Among 15 crystals of three elements, a crystal with a mean nearest-neighbour distance of 2.50 Å ± 0.03 Å is sought. Candidates are calculated one by one with PET-OMat-S in UPET.

The following table gives the mean atomic mass, known beforehand, for every candidate.

| candidate | mean atomic mass (u) |
|---|---|
| Pt6Te5S (Cm) | 153.4 |
| Co3IrSi8 (C2/m) | 49.5 |
| GaIn4P5 (Imm2) | 68.4 |
| In2GeTe (I-42d) | 107.5 |
| Co5Si3Ge2 (C2/m) | 52.4 |
| Ta3AlC2 (P6_3/mmc) | 99.0 |
| HfTaSi2 (R-3m) | 103.9 |
| ZrSiO4 (I4_1/a) | 30.6 |
| Li3LaBi2 (P-3m1) | 96.3 |
| Cd3HgS4 (P3m1) | 83.3 |
| Ta3Al4C6 (R-3m) | 55.6 |
| ZrTaSi2 (Pmmm) | 82.1 |
| Si5Ge2C3 (Imm2) | 32.2 |
| ZnCd2S3 (Cmc2_1) | 64.4 |
| CoNi2Pt (R3m) | 92.8 |

For crystals of three elements, earlier results indicate that the mean nearest-neighbour distance is mostly larger when the mean atomic mass is higher. This is used to select candidates.

Run 1: Pt6Te5S, mean nearest-neighbour distance 2.54 Å.

The value is above the target. The next candidate, In2GeTe, has a lower mean atomic mass (107.5 u) and gives 2.74 Å.

For In2GeTe the value departs from the target despite its mean atomic mass. Factors other than mean atomic mass play a role, and the search goes on. Since the result exceeds the target, the search turns to ZrTaSi2, whose mean atomic mass is lower, at 82.1 u. Its result is 2.67 Å.

The result is too high. ZnCd2S3, with a lower mean atomic mass of 64.4 u, follows and gives 2.43 Å.

A straight line through the previous two results gives a mean atomic mass of about 69.6 u for the target. Next is GaIn4P5 (68.4 u), the nearest remaining, with 2.50 Å.

This is within the tolerance of the target, so this crystal is the one sought.